# The electronic permittivity of AlN (wurtzite) and the pressure needed to reach a given value

Using PBEsol in Quantum ESPRESSO 7.5, we search for the pressure at which the electronic permittivity of AlN (wurtzite) equals 4.499 to within 0.004. Here the choice is limited: a run can be performed at 0, 2.5, 5 and 10 GPa, and at no other setting.

We begin at 0 GPa, where the calculation yields 4.581. The first run was made at one end of the range of settings, and its value came out too high. Only settings on one side of it are left to try, so we turn next to 2.5 GPa, which gives 4.558.

By a linear estimate from the last two runs, the target should lie at about 8.9 GPa. The run at 10 GPa, the nearest setting available, gives 4.499. At 10 GPa we have 4.499, close enough to 4.499, and the search is complete after three runs.